## Solving for the pressure at which Ni3Si (Cu3Au type) reaches a target mean nearest-neighbour distance

Task: find the pressure that brings the mean nearest-neighbour distance of Ni3Si (Cu3Au type) to 2.4530 Å. The result may deviate by 0.0010 Å. We compute with PBEsol in SIESTA. We can run the calculation at 0, 1.5, 3 and 6 GPa, and at no other setting.

A run at 1.5 GPa comes first. It returns 2.4482 Å. The value so far is too low. We know that pressure usually brings the atoms closer together. The next setting is therefore 0 GPa. It gives 2.4534 Å. That lies within the tolerance. The search took two runs. An interpolation between the runs puts exactly 2.4530 Å at about 0.12 GPa.